For Hf2TiC3 (I4/mmm), find the thickness of a film with (110) faces that gives a mean nearest-neighbour distance of 2.1881 Å, to within 0.0010 Å. You compute each setting with PBEsol in the unnamed plane-wave code. For this task, you pick your runs from 4.5, 6.8, 9 and 11.3 Å and from nothing else.

At 4.5 Å, the first calculation yields 2.1508 Å. Since the first run sits at an end of the available range and falls short of the target, the search continues on the one side that is left. The next run uses 9 Å and gives 2.1882 Å. With this result the search is complete.